### Finding a crystal with a specified defect formation energy among tungsten vacancies

Among 9 tungsten vacancies, one with a defect formation energy of 6.5 eV (within 0.1 eV) is sought. Candidates are calculated one after the other with PBE+D3(BJ) in GPAW 26.7.0. For each candidate, outward shift of the neighbours is already known from earlier calculations and is listed here:

```json
[
  {"candidate": "WMoSe4", "crystal structure": "P-3m1", "defect": "W vacancy, cell of 35 atoms", "mean outward shift of neighbours (Å)": -0.043},
  {"candidate": "WSe2", "crystal structure": "P6_3/mmc", "defect": "W vacancy, +0.8% biaxial strain in the (0001) plane, cell of 23 atoms", "mean outward shift of neighbours (Å)": -0.023},
  {"candidate": "WMoSeS3", "crystal structure": "P3m1", "defect": "W vacancy (site 1 of 2), cell of 35 atoms", "mean outward shift of neighbours (Å)": 0.031},
  {"candidate": "NbW3Se3S5", "crystal structure": "Cm", "defect": "W vacancy (next to 5 S and 1 Se), cell of 23 atoms", "mean outward shift of neighbours (Å)": 0.019},
  {"candidate": "TaW2MoS8", "crystal structure": "P-6m2", "defect": "W vacancy, cell of 35 atoms", "mean outward shift of neighbours (Å)": 0.043},
  {"candidate": "WMoTe2S2", "crystal structure": "P-6m2", "defect": "W vacancy, −0.75% biaxial strain in the (0001) plane, cell of 23 atoms", "mean outward shift of neighbours (Å)": 0.040},
  {"candidate": "WMoTeS3", "crystal structure": "P3m1", "defect": "W vacancy, cell of 23 atoms", "mean outward shift of neighbours (Å)": -0.039},
  {"candidate": "WMoO4", "crystal structure": "P-6m2", "defect": "W vacancy, cell of 23 atoms", "mean outward shift of neighbours (Å)": 0.070},
  {"candidate": "W4Se3S5", "crystal structure": "Pm", "defect": "W vacancy (site 2 of 4), cell of 23 atoms", "mean outward shift of neighbours (Å)": -0.034}
]
```

Previous results on tungsten vacancies were used as a guide. For these, a larger outward shift of the neighbours has mostly been accompanied by a higher defect formation energy.

1. The search begins with the W vacancy in NbW3Se3S5. Its defect formation energy comes out as 5.7 eV.
2. Too low a value is obtained, so the search moves to a larger outward shift of the neighbours. The W vacancy in TaW2MoS8, at 0.043 Å, gives 6.5 eV.

With the target of 6.5 eV matched within tolerance, the search ends at this crystal after two runs.